There are 10 crystals of space group P3m1 that contain carbon to choose from, and the goal is a minimum direct gap of 1.30 eV within 0.05 eV. Candidates are calculated in turn with PBE in CP2K 2026.2.

Here is the mean atomic mass for all candidates, which was known beforehand.

```
candidate  mean atomic mass (u)
Sn2PbC3                   80.11
HfSi5C6                   32.58
Si2PbC3                   49.90
TiSi5C6                   21.70
HfSi7C8                   29.45
Sc2SeC                    45.22
Ge2PbC3                   64.75
ZrSi5C6                   25.31
SiSnC                     52.94
Si2GeC3                   27.47
```

For crystals of space group P3m1 that contain carbon, earlier results link a higher mean atomic mass to a smaller minimum direct gap in most cases. This is used to pick the next candidate.

The search begins with Si2GeC3, which gives 2.67 eV.

The last result lies above the target. Going to a higher mean atomic mass, the choice is Ge2PbC3 with 64.75 u, giving 0.98 eV.

Drawing a straight line through the last two results gives a mean atomic mass of roughly 57.69 u. The closest remaining match is SiSnC at 52.94 u, with a result of 0.17 eV.

This run on SiSnC did not follow the expected trend, so the mean atomic mass is not the only thing that counts. The search continues. To bring the value up, the next candidate has a lower mean atomic mass: HfSi7C8 (29.45 u). The result is 1.28 eV.

This is close enough to 1.30 eV, and the search ends here after four runs.